Using PBEsol in VASP, I searched for the share of Sb replaced by Bi that gives Sb (bcc) a bulk modulus of 65.68 GPa, within 0.40 GPa. My calculations cover 0, 25, 50, 75 and 100 % and nothing else.

I start at 75 %, which gives 62.35 GPa.

Too low so far. Since a single run does not fix the direction, I run at 100 % as well and get 59.61 GPa.

From a straight line through the last two points, the target should lie at about 45 %. The closest setting I can use is 50 %, and it gives 64.76 GPa.

Still short of the target, though on the right track, I continue to 25 % and obtain 66.87 GPa.

The closest result I obtained is 64.76 GPa, for 50 %. It is not within the tolerance of the target. The neighbouring settings 25 % and 50 % bracket 65.68 GPa, and a straight line between their results crosses it at about 39 %.

All runs mentioned so far are summarized below, in the order they were done.

| share replaced (%) | bulk modulus (GPa) |
|---|---|
| 75 | 62.35 |
| 100 | 59.61 |
| 50 | 64.76 |
| 25 | 66.87 |